# Finding a target effective electron mass within crystals that contain tin

Here I try to find, out of 12 crystals that contain tin, one whose effective electron mass is 0.293 mₑ within 0.020 mₑ. Each candidate is calculated separately with r2SCAN in the unnamed plane-wave code. I used structures that had been relaxed beforehand with PBEsol. From earlier calculations, I already have the band gap for every candidate:

```
candidate   structure  band gap (eV)
Sn3N4            P31c           0.70
Sr2HfSnO6        I4/m           5.00
Sn2CN4             Pm           0.34
Sn3N4           I-43d           0.63
SnSiO4             P2           2.84
Sn3CO8             C2           1.70
BaSrZrSnO6     P4_2/m           4.79
Ba3ZrSn2O9     P4/mmm           2.32
SiSn3O8            C2           1.94
WSnO5            I4mm           2.66
Sn3CO8            R3m           0.95
SrSc2SnO6         R32           1.90
```

I chose candidates with this in mind: among crystals that contain tin, earlier results show that the effective electron mass is mostly larger where the band gap is larger.

1. My first calculation is for Sr2HfSnO6 and gives 0.399 mₑ.
2. Since the value is above the target, I choose BaSrZrSnO6, whose band gap is smaller at 4.79 eV. Its result is 0.500 mₑ.
3. The result for BaSrZrSnO6 moved away from the target, against the rule of thumb, so the band gap is not all that counts. I continue the search. To bring the value down, I pick SnSiO4, with a smaller band gap (2.84 eV), and get 0.482 mₑ.
4. That is too high, so I take a crystal with a smaller band gap next: SiSn3O8, with 1.94 eV. It gives 0.305 mₑ.

This is the crystal I was looking for.